### Finding a wanted minimum direct gap among crystals of four elements

This search asks which of 8 crystals of four elements reaches a minimum direct gap of 0.34 eV, within 0.03 eV. The minimum direct gap is computed for a single candidate at each step, with optB88-vdW in SIESTA. The geometries used here come from an earlier relaxation with r2SCAN+rVV10.

We already have the mean atomic mass for all candidates, as listed below.

```
candidate	structure	mean atomic mass (u)
GeSnTeS	R3m	87.8
Mo2TeSe2S	P3m1	84.9
W2Mo2TeSe7	Cm	103.3
ZnGeSn2O4	Pm	54.9
MgZrGe2O5	P3m1	37.9
WMoTe3Se	P2_1/m	123.6
Ge2BiSb3Te8	Pm	124.3
GeSb4Te6S	P-3m1	113.1
```

For crystals of four elements, earlier results suggest a simple guide: a higher mean atomic mass usually comes with a smaller minimum direct gap.

The first candidate is ZnGeSn2O4, with a minimum direct gap of 2.00 eV.

With the result above the target, the next choice is Ge2BiSb3Te8, which has a higher mean atomic mass of 124.3 u. Its result is 0.35 eV.

That matches the target of 0.34 eV, so this is the crystal we were looking for, found after two runs.